Tuning the density of CsSnBr3 (Pnma) by share of Br replaced by Cl

Exercise: at which share of Br replaced by Cl does the density of CsSnBr3 (Pnma) reach 3.943 g/cm³, within 0.040 g/cm³? We answer this with r2SCAN calculations in the unnamed code. Consider only 0, 16.7, 58.3, 91.7 and 100 %, since runs at any other setting are not possible here.

We begin at 0 % and obtain 4.368 g/cm³.

The first value is too high, and it was obtained at an end of the range. Only one direction is left. Setting 16.7 % gives 4.243 g/cm³.

A linear estimate based on the last two runs gives about 56.8 %. At 58.3 %, the nearest available setting, the result is 3.954 g/cm³.

The value is accepted. In total, three runs were made.

The complete sequence of runs is summarized below.

| share replaced (%) | density (g/cm³) |
|---|---|
| 0 | 4.368 |
| 16.7 | 4.243 |
| 58.3 | 3.954 |